# Solution: choosing one of the crystals that contain indium by its minimum direct gap

The task is to pick from 9 crystals that contain indium one whose minimum direct gap is 0.332 eV, to within 0.080 eV. I run PBEsol calculations in the unnamed code for one candidate after another.

The table below shows the formation energy for every candidate, taken from earlier calculations.

| candidate | structure | formation energy (eV/atom) |
|---|---|---|
| BaInIO2 | Cmcm | -1.903 |
| Sc2GaInN4 | P2_1/m | -0.970 |
| Al4InN5 | R-3m | -0.961 |
| YGaInN3 | P3m1 | -0.534 |
| AlGaInAs3 | C222_1 | -0.300 |
| In4AsP3 | Cm | -0.201 |
| Sc2Al2InN5 | R3m | -1.228 |
| ScInN2 | C2/m | -0.899 |
| ScInO3 | R-3c | -2.486 |

Earlier results for crystals that contain indium show that those with a higher formation energy mostly have a smaller minimum direct gap. I use this to choose the next candidate.

The first candidate is AlGaInAs3. Its minimum direct gap is 0.518 eV.

To bring the value down I need a higher formation energy, so I calculate In4AsP3 (-0.201 eV/atom) and find 0.287 eV.

This is the crystal I was looking for, found after two runs.